Control of the lattice parameter a of V3Sn (Pm-3n) by share of V replaced by Mo

At which share of V replaced by Mo does the lattice parameter a of V3Sn (Pm-3n) reach 4.926 Å, within 0.001 Å? We answer this with PET-OMAD-S calculations in UPET. The accessible settings are restricted to 0, 4.17, 8.33 and 16.67 %.

We begin at 4.17 % and obtain 4.905 Å.

This is too low, and one run does not show the direction, so a second run follows at 0 %. It gives 4.898 Å.

The linear estimate is about 16.7 %. Its nearest available setting, 16.67 %, returns 4.926 Å.

With this result within tolerance, the search for 4.926 Å ends.